**Search over share of N replaced by P for the shear modulus of AlN (zinc blende)**

Goal: find the share of N replaced by P at which the shear modulus of AlN (zinc blende) reaches 84.19 GPa, within 4.00 GPa. Calculations with PBEsol in VASP. Runs are possible only at 0, 25, 50, 75 and 100 %.

The first calculation, at 50 %, returns 59.65 GPa. Result too low, direction unknown. At 0 %: 119.66 GPa. Drawing a line through the last two results gives about 30 %. At 25 % the result is 81.89 GPa. This is within tolerance of the target, so the search ends.